The task is to find the biaxial strain in the (001) plane at which MgGa4CdO8 (F-43m) has a band gap of 3.45 eV, within 0.01 eV. The calculations are carried out with HSE06@PBE in GPAW. Each crystal structure was first relaxed with PBE, and the calculations were then performed on the relaxed structures. Calculations can only be run at the following settings: -2, -1, 0, +1 and +2 %.

At 0 %, the first calculation gives 3.63 eV. This is too high. With only one run it is not clear which way to go, so a second run is made at -1 %. It gives 3.65 eV. That moved the value away from the target. We therefore try the other side, at +1 %, and obtain 3.54 eV. A straight line through the last two runs reaches the target at about +2.6 %. The nearest available setting is +2 %, which gives 3.45 eV. This result is close enough to the target, so no further runs are needed.

The table below lists every run described above, in the order in which they were carried out.

| strain (%) | band gap (eV) |
|---|---|
| 0 | 3.63 |
| -1 | 3.65 |
| 1 | 3.54 |
| 2 | 3.45 |